At which thickness of a hydrogen-capped film with (10-11) faces does the electron affinity of Si (R-3) come to 3.64 eV, within 0.03 eV? The following runs with LAK in VASP 6.6.1 settle this. We did not relax the structures with the same method: that step was done with PBE. The workflow can run calculations only at 5.8, 10.5, 15.1 and 19.8 Å.

At 19.8 Å, the first calculation gives 3.82 eV. The first run used the setting at one end of the available range, and its result was too high. That leaves only the settings on one side, so the workflow moves on to 15.1 Å, which gives 3.74 eV. We moved in the right direction but are not there yet. Going further, to 5.8 Å, gives 3.24 eV. Since the results at 5.8 Å and 15.1 Å bracket the target, we try 10.5 Å, which lies between them, and get 3.64 eV. That is close enough to 3.64 eV to fall within the tolerance, and the search stops after four runs.